Screening crystals of space group Pmmm for a given lattice parameter b

Calculations with SG4 in VASP 6.6.1 search 8 crystals of space group Pmmm for a lattice parameter b of 4.5320 Å, within 0.0060 Å. One candidate is calculated at a time.

For all candidates, the mean atomic mass is known in advance. The values are as follows.

| candidate | mean atomic mass (u) |
|---|---|
| Al3Ag | 47.2 |
| CuAgPdSn | 99.1 |
| CuAgAuSn | 121.8 |
| CoCuAgSn | 87.3 |
| AlCuPd2 | 75.8 |
| TiAl3 | 32.2 |
| Al3Ni | 34.9 |
| TaNbW2 | 160.4 |

Among crystals of space group Pmmm, a higher mean atomic mass mostly goes with a larger lattice parameter b, according to earlier results. The search made use of this. The search starts with Al3Ag. The result is 4.0256 Å. This falls short of the target. CuAgAuSn is chosen next, since its mean atomic mass of 121.8 u is higher. The result is 4.0529 Å. The value is too low. The search moves to a higher mean atomic mass. TaNbW2, with 160.4 u, gives 4.5288 Å. This crystal is the one sought. The search needed three runs in total.